Out of 9 crystals of space group P4/nmm, we look for a crystal whose volume per atom comes to 16.3 Å³, allowing 0.2 Å³. Its volume per atom is computed candidate by candidate with PBE in the unnamed code.

The following table gives the known mean atomic mass of each candidate.

```
candidate  mean atomic mass (u)
Sn3O2                     77.63
GaP                       50.35
SrTaO2                    75.14
Ge                        72.63
ZrF                       55.11
NbP                       61.94
HfIr2                    187.64
Ti2C                      35.91
TiTe2                    101.02
```

Earlier results for crystals of space group P4/nmm show that those with a higher mean atomic mass mostly have a larger volume per atom as well. This trend guides the choice of which candidate to try next. The first candidate is Ti2C, and its volume per atom comes out as 11.6 Å³. The result falls short of the target. We therefore choose Sn3O2, with its higher mean atomic mass of 77.63 u, and the calculation gives 21.2 Å³. If the last two results are joined by a straight line, the target falls at a mean atomic mass of about 56.34 u. The nearest candidate still available is ZrF, at 55.11 u, with a result of 15.6 Å³. The linear estimate based on the two most recent results is a mean atomic mass of about 57.93 u. NbP comes closest among the remaining crystals, at 61.94 u, and gives 16.4 Å³. Because this result meets the target of 16.3 Å³ within the tolerance, this crystal is the one the search was after.